We look for the thickness of a film with (010) faces at which TaNbP4 (Cm) has a mean nearest-neighbour distance of 2.3853 Å. A difference of 0.0020 Å is allowed. The runs use PBE in GPAW 26.7.0. The available settings are 4.9, 6.6, 8.2 and 9.9 Å. Runs at any other setting are not possible.

The first setting is 6.6 Å. It gives 2.3954 Å.

We are above the target. To find the direction, we also run at 9.9 Å. This gives 2.4193 Å.

The last step went the wrong way. So we go to the other side, to 4.9 Å. It gives 2.3865 Å.

It is within the tolerance. So three runs were enough to reach the target.